**Biaxial strain in the (010) plane needed for a given band gap in HfTiO4 (Pc)**

Target for HfTiO4 (Pc): band gap of 3.228 eV, tolerance 0.004 eV. The setting varied is biaxial strain in the (010) plane. Calculations use PBE in CP2K 2026.2. The crystal structures used here had been relaxed with PBEsol. Runs are possible only at -1.5, -1, -0.5 and 0 %.

The first calculation, at 0 %, returns 3.151 eV. Run one sat at the edge of the available settings and came out too low. With one side left to search, -1 % is next. Result: 3.227 eV. Close enough to the target of 3.228 eV. Search finished.